The question is at which biaxial strain in the (010) plane the mean nearest-neighbour distance of GaIn3As2P2 (Cm) reaches 2.5077 Å, within 0.0020 Å. Calculations with MACE-MPA-0 in MACE answer it. No settings other than -1.6, -0.8, 0, +0.8 and +1.6 % were accessible to the calculations.

A first calculation at 0 % gives 2.5272 Å. Since stretching a crystal usually moves its atoms apart and the present value is too high, -1.6 % is the natural next setting. It yields 2.5079 Å. This falls within the tolerance, which concludes the search.